Finding a wanted volume per atom among crystals of space group P6_3mc

We search 10 crystals of space group P6_3mc for a volume per atom of 23.152 Å³ within 0.200 Å³, computing one candidate at a time with PBE in CP2K. The table gives the mean atomic mass, already known, for every candidate.

| candidate | mean atomic mass (u) |
|---|---|
| Si2GeC | 35.20 |
| SiPbC2 | 64.83 |
| SiSnC2 | 42.70 |
| TiC | 29.94 |
| GeC | 42.32 |
| AlNO4 | 17.50 |
| GeSn2C | 80.52 |
| SnC | 65.36 |
| NbGaC2 | 46.66 |
| SiC | 20.05 |

Past results for crystals of space group P6_3mc guide the search. In these crystals a higher mean atomic mass mostly means a larger volume per atom.

The first candidate is SiSnC2, and its volume per atom comes out as 13.412 Å³.

The result lies below the target. You move to a higher mean atomic mass and pick GeSn2C (80.52 u), which yields 23.181 Å³.

The value is close enough to 23.152 Å³, so this crystal is the answer.